The task is to find, among 10 crystals of space group C2/m, one whose band gap is 2.817 eV to within 0.200 eV. Each candidate is calculated in turn with PBEsol in SIESTA 5.4.2.

To guide the search, we use the mean atomic mass of each candidate, which is already available:

| candidate | mean atomic mass (u) |
|---|---|
| Mn2CrSe3 | 66.5 |
| CsRbLi4Cl6 | 38.2 |
| Si3Ge2 | 45.9 |
| Lu2Si2O7 | 47.1 |
| Y3Ga2N5 | 47.6 |
| Ni8Pd3Pt | 82.0 |
| Sr2TaAlTe6 | 114.9 |
| LaTaPb2O6 | 83.0 |
| Zr6B5C | 51.1 |
| ZrHfMo4O16 | 41.3 |

Earlier calculations on crystals of space group C2/m show that the band gap mostly decreases as the mean atomic mass increases. This rule, which we apply only to crystals of space group C2/m, guides the choice.

For the first candidate, Ni8Pd3Pt, we obtain a band gap of 0.000 eV.

The value falls short, which points to a crystal with a lower mean atomic mass. For Y3Ga2N5 (mean atomic mass 47.6 u) the calculation yields 1.172 eV.

The result is below the target. The next candidate should have a lower mean atomic mass, so we take CsRbLi4Cl6 (38.2 u) and obtain 5.330 eV.

Drawing a straight line through the last two points, we expect the target near a mean atomic mass of 43.9 u. The closest remaining candidate is Si3Ge2, at 45.9 u, which yields 0.363 eV.

A straight line through the last two results puts the target at a mean atomic mass of about 42.1 u. Of the remaining crystals, ZrHfMo4O16 comes nearest (41.3 u), and it gives 2.701 eV.

Since this crystal meets the target, the search is finished after five runs.